## Biaxial strain in the (001) plane and the mean nearest-neighbour distance of Nb (bcc): locating a target value

We want the mean nearest-neighbour distance of Nb (bcc) to be 2.878 Å, within 0.001 Å. The question is which biaxial strain in the (001) plane gives this. Calculations with MEAM in LAMMPS 22 Jul 2025 answer it. A calculation is possible at -1, 0, +1 and +2 %, but at no other setting.

Start with -1 %. The calculation returns 2.852 Å. The value so far is too low. We know that stretching a crystal usually moves its atoms apart. So the next setting is +1 %, on the side this points to. It gives 2.869 Å. Draw a straight line through the last two results. It meets the target near +2.1 %. We run at +2 %, the closest setting. The result is 2.877 Å. The target of 2.878 Å is reached within the tolerance. The search ends after three runs.